**Finding the pressure at which LiInO2 (I4_1/amd) attains a chosen volume per atom**

This section concerns the pressure needed for the volume per atom of LiInO2 (I4_1/amd) to reach 10.01 Å³, within a tolerance of 0.07 Å³. I ran PBEsol calculations in VASP 6.6.1 at successive settings. Calculations can be carried out only at the following settings: 0, 5, 10 and 20 GPa.

The first run, at 0 GPa, gave 10.91 Å³.

The value obtained so far was too high. Since pressure lowers the volume per atom, I chose 5 GPa as the next setting, which gave 10.39 Å³.

A straight line through the last two runs reaches the target at about 8.7 GPa. The nearest available setting is 10 GPa, which gave 10.00 Å³.

This lies within the tolerance around the target of 10.01 Å³, so I ended the search after three runs.

Below, each of the runs described above appears in the order in which I performed it.

| pressure (GPa) | volume per atom (Å³) |
|---|---|
| 0 | 10.91 |
| 5 | 10.39 |
| 10 | 10.00 |